Matching the volume per atom of Sr3Ti2SnO9 (Cmmm) to a goal through the biaxial strain in the (001) plane

We want to find the biaxial strain in the (001) plane at which Sr3Ti2SnO9 (Cmmm) has a volume per atom of 12.638 Å³, give or take 0.020 Å³. To find it, we run rigid-ion Morse calculations in LAMMPS. The available settings are limited to 0, +0.8, +1.6 and +2.4 %.

The first run, at 0 %, gives 12.528 Å³.

Our current value is too low, and stretching a crystal usually gives it more volume. The search therefore moves to +0.8 %, which gives 12.646 Å³. That is within the tolerance, so the search ends here.